I searched for the strain along [001] under uniaxial stress at which the volume per atom of HfWO4 (Pc) is 10.81 Å³, give or take 0.01 Å³, using PBEsol in VASP. Keep in mind that the calculations can only be done at 0, +1, +2 and +3 %.

I started at 0 %, which gave 10.78 Å³.

With the current value too low, and given that stretching a crystal usually gives it more volume, the sensible next step was +1 %. It produced 10.81 Å³. This lands close enough to the target of 10.81 Å³, and the search ended after two runs.